# Selecting from crystals that contain aluminium by estimated Vickers hardness

The search covers 12 crystals that contain aluminium, with an estimated Vickers hardness of 6.0 GPa, within 0.2 GPa, as the aim. One candidate at a time is calculated with PET-OMat-S in UPET.

The formation energy of each candidate, known from earlier calculations, is listed below.

| candidate | structure | formation energy (eV/atom) |
|---|---|---|
| Al4SbAs3 | Pmm2 | -0.379 |
| AlGa6As4P3 | R3m | -0.382 |
| GaAlAs2 | P-4m2 | -0.405 |
| AlIn4BAs5P | Cm | -0.106 |
| AlIn2As2P | Cm | -0.323 |
| AlGa5Sb6 | R3 | -0.137 |
| Al3GaIn4As8 | I-4m2 | -0.323 |
| AlGa3In2N6 | Cm | -0.438 |
| Al4GaAs5 | Cm | -0.451 |
| AlGa5SbAs5 | Pm | -0.296 |
| Al2PN | Pmc2_1 | -0.858 |
| AlIn4Sb5 | Cm | -0.114 |

Since earlier results for crystals that contain aluminium mostly pair a higher formation energy with a lower estimated Vickers hardness, the search is steered accordingly.

1. The search starts with AlIn4Sb5, which gives 2.9 GPa.
2. Since the result is too low, AlIn2As2P is taken next, with its lower formation energy of -0.323 eV/atom. It gives 4.7 GPa.
3. A straight line through the last two results puts the target at a formation energy of about -0.474 eV/atom. Of the crystals left, Al4GaAs5 comes nearest, at -0.451 eV/atom, and gives 6.0 GPa.

The result meets the target of 6.0 GPa within the tolerance, so this is the crystal sought.